**Searching among crystals that contain lutetium for a target elastic constant C12**

To find a crystal with an elastic constant C12 of 88.1 GPa, within 5.0 GPa, among 9 crystals that contain lutetium, the candidates are calculated successively with SevenNet-l3i5+D3(BJ) in SevenNet 0.13.0.

The formation energy of each candidate is known from earlier calculations and is listed below.

| candidate | structure | formation energy (eV/atom) |
|---|---|---|
| LuScI2O2 | P4mm | -2.8323 |
| LuYO3 | P3m1 | -3.6471 |
| LuScO3 | R3m | -3.6299 |
| LaLuNb2O8 | I-4 | -3.1279 |
| LuScBr2O2 | P4mm | -3.0002 |
| LaLuAl2O6 | P4/mmm | -3.3385 |
| LuAlGa2S6 | R3 | -1.1230 |
| LuScAl2O6 | P-3m1 | -3.3730 |
| LuYO3 | R-3c | -3.5497 |

Earlier results for crystals that contain lutetium show that those with a higher formation energy mostly have a lower elastic constant C12, and this guides the choice of candidates.

The first candidate is LuScAl2O6, for which the elastic constant C12 comes out as 142.2 GPa. To lower the result, the search moves to a higher formation energy, selecting LuScBr2O2 (-3.0002 eV/atom). The value obtained is 44.0 GPa. A straight line through the last two results places the target at a formation energy of about -3.1676 eV/atom. Of the remaining candidates, LaLuNb2O8 comes closest, with -3.1279 eV/atom, and gives 121.1 GPa. The search concluded without a result after three runs. Taken together with the guiding criterion, the computed values indicate a formation energy between -3.1279 eV/atom and -3.0002 eV/atom for the sought crystal, but no untried candidate lies within that range. Of the crystals studied, LaLuNb2O8 came nearest, with 121.1 GPa.